## The band gap of films that contain germanium and the search for a target value

Sought: a crystal among 10 films that contain germanium with a band gap of 2.793 eV, to within 0.200 eV. Calculations use r2SCAN+rVV10 in the unnamed plane-wave code, one candidate after another.

From earlier calculations, the mean nearest-neighbour distance of every candidate is already known.

| candidate | crystal structure | film | mean nearest-neighbour distance (Å) |
|---|---|---|---|
| ZrGe2O6(11-20) | P-31m | 9.8 Å | 1.87 |
| YRh2Ge2(100) | I4/mmm | 4.1 Å | 2.47 |
| NiPdSiGe(001) | P2_1/m | 6.0 Å | 2.34 |
| ThRu2Ge2(100) | I4/mmm | 8.5 Å | 2.55 |
| SrGeF6(001) | Fm-3m | 12.6 Å | 1.86 |
| Cu2GeTeS2(100) | Imm2 | 7.8 Å | 2.28 |
| ZnGeO3(001) | Pnma | 10.0 Å | 1.90 |
| Th2SiGe(010) | Pmc2_1 | 17.6 Å | 2.88 |
| HfTiSi2Ge2(110) | F222 | 4.3 Å | 2.57 |
| HfNiGe(110) | half-Heusler | 8.2 Å | 2.44 |

For films that contain germanium, earlier results show that the band gap is mostly smaller when the mean nearest-neighbour distance is larger, so the next candidate is chosen with that in mind.

1. NiPdSiGe(001) comes first. Its band gap is 0.000 eV.
2. The value falls short, so the next candidate has a smaller mean nearest-neighbour distance: ZnGeO3(001) (1.90 Å), giving 2.019 eV.
3. That is too low, so a crystal with a smaller mean nearest-neighbour distance comes next: SrGeF6(001), with 1.86 Å. It gives 6.828 eV.
4. Since the value is too high, ZrGe2O6(11-20) follows, with its larger mean nearest-neighbour distance of 1.87 Å. The result is 4.204 eV.

No untried candidate has a mean nearest-neighbour distance between 1.87 Å and 1.90 Å, which is where the results so far and the search rule put the wanted crystal. The search therefore stops. Its closest result was 2.019 eV, for ZnGeO3(001).